Which strain along [0001] under uniaxial stress gives Sn3Se5S (P3m1) a minimum direct gap of 0.538 eV, within 0.010 eV? Runs with PBE+D3(BJ) in GPAW 26.7.0 settle it. Calculations can be done at -4.5, -3, -1.5 and 0 % and at no other setting.

A run at 0 % yields 0.809 eV. Starting at the extreme setting left a value that is too high. Every remaining setting lies on one side. The next run uses -3 % and gives 0.675 eV. The last step moved toward the target but fell short. A run further on, at -4.5 %, gives 0.539 eV. This meets the target of 0.538 eV within the tolerance, and the search ends after three runs.